We have 11 crystals of space group P3m1. We want one with a minimum direct gap of 1.555 eV, give or take 0.070 eV. Each candidate is calculated separately with r2SCAN in VASP. One point on the geometry. The structures come from an earlier relaxation with PBEsol.

Before any run, we have the mean atomic mass of each candidate. It is listed below.

| candidate | mean atomic mass (u) |
|---|---|
| Ga3AlN4 | 36.52 |
| ZnCdO2 | 52.45 |
| MgZnCd2Se4 | 78.80 |
| Cd2Hg2SeS3 | 100.14 |
| ZnCdSe2 | 83.93 |
| GaIn5N6 | 60.66 |
| LiInTe2 | 94.24 |
| Ti2SiPbO8 | 38.25 |
| AlGa4InN6 | 42.06 |
| Y2Sc3InN6 | 42.63 |
| LaScSe3 | 84.16 |

We can lean on earlier results for crystals of space group P3m1. In those, the minimum direct gap is mostly smaller where the mean atomic mass is higher. So we pick candidates with that in mind.

We calculate LiInTe2 first and get 0.356 eV.

The value is below the target. Next comes a crystal with a lower mean atomic mass: GaIn5N6, at 60.66 u. Its result is 0.226 eV.

That is a step back. GaIn5N6 moved away from the target, against the trend. So the mean atomic mass alone does not decide it. We fell short. So we pick Ti2SiPbO8, which has a lower mean atomic mass of 38.25 u. The result is 2.072 eV.

A linear estimate from the last two points says the mean atomic mass should be about 44.53 u. The closest remaining candidate is Y2Sc3InN6, with 42.63 u. Its result is 1.533 eV.

That result falls inside the tolerance. The search ends here with this crystal, after four runs.